### Screening crystals of space group I-4 by minimum direct gap

The aim is to find, among 9 crystals of space group I-4, one whose minimum direct gap comes to 2.4 eV, within 0.2 eV. I ran PBE0@PBE in GPAW for one candidate at a time. Before these calculations, the crystal structures were relaxed with PBE.

I already had the mean atomic mass of each candidate. The list follows.

| candidate | mean atomic mass (u) |
|---|---|
| Zr5SiN8 | 42.59 |
| HfSnSe4 | 102.18 |
| HfSnTe4 | 134.60 |
| SiGeO4 | 27.45 |
| SnSiO4 | 35.13 |
| SiGeS4 | 38.16 |
| HfSnO4 | 60.20 |
| AlGaAg2S4 | 55.09 |
| HfSnS4 | 70.91 |

In my earlier results for crystals of space group I-4, those with a higher mean atomic mass mostly have a smaller minimum direct gap. I used this to guide the choice, but only within crystals of space group I-4.

I started with HfSnO4, whose minimum direct gap came out as 6.2 eV. The value lies above the target, so I went on to HfSnTe4, whose mean atomic mass is higher (134.60 u). It gave 1.9 eV. The value lies below the target, so I went on to HfSnSe4, whose mean atomic mass is lower (102.18 u). It gave 2.7 eV. The search ended with no crystal found. From the rule I followed and the values collected so far, I expected the mean atomic mass of the wanted crystal to fall between 102.18 u and 134.60 u. No candidate left untried has a mean atomic mass in that interval. Of the crystals I did compute, HfSnSe4 came closest, with 2.7 eV.